At which biaxial strain in the (0001) plane does the density of GaInP2 (R3m) reach 4.20 g/cm³, to within 0.01 g/cm³? Calculations with PBE in VASP answer this. The available settings are -2, -1, 0, +1 and +2 %, and no others.

At 0 %, the first calculation gives 4.33 g/cm³. So far the result is too high. It is known that stretching a crystal usually lowers its density. The search therefore moves to +1 %, which gives 4.27 g/cm³. The last two runs, joined by a straight line, point to about +2.2 %. The run is made at +2 %, the nearest setting, and gives 4.20 g/cm³. The result is within the tolerance. The search is complete after three runs.